**How the share of Al replaced by Ga must be set to reach the wanted transverse speed of sound in Al5InAs5P (Cm)**

We seek the share of Al replaced by Ga at which Al5InAs5P (Cm) has a transverse speed of sound of 3.035 km/s (tolerance 0.040 km/s). The transverse speed of sound is calculated with PET-OMat-S, using UPET. The runs are restricted to 0, 40, 60, 80 and 100 %, and no other settings are available.

We start at 60 % and obtain 2.870 km/s.

The result is too low. To find the direction a second run is needed: at 0 % it gives 3.161 km/s.

A straight line through the last two runs reaches the target at about 26 %. The nearest available setting is 40 %, which gives 2.965 km/s.

The search ends without a match. Settings 0 % and 40 % sit next to each other and bracket 3.035 km/s, but both miss the tolerance. Of the two, 40 % comes closest with 2.965 km/s. Interpolating linearly gives an estimate of about 26 % for the target.